## Determination of the pressure at which CaCO3 (R-3c) attains a target lattice parameter a

Target: a lattice parameter a of 4.953 Å (tolerance 0.003 Å) for CaCO3 (R-3c), adjusted through the pressure. Method: r2SCAN, GPAW. The computed settings are restricted to 0, 2.5, 5 and 7.5 GPa.

Starting at 0 GPa, the calculation gives 5.009 Å. The result is too high. The side of the next step is fixed by the fact that pressure usually shortens the lattice parameters, and the run at 5 GPa gave 4.967 Å. The last two results, connected by a straight line, meet the target at about 6.7 GPa. At 7.5 GPa, the closest available setting, the result is 4.953 Å. The result agrees with the target of 4.953 Å within the tolerance, so no further runs were made.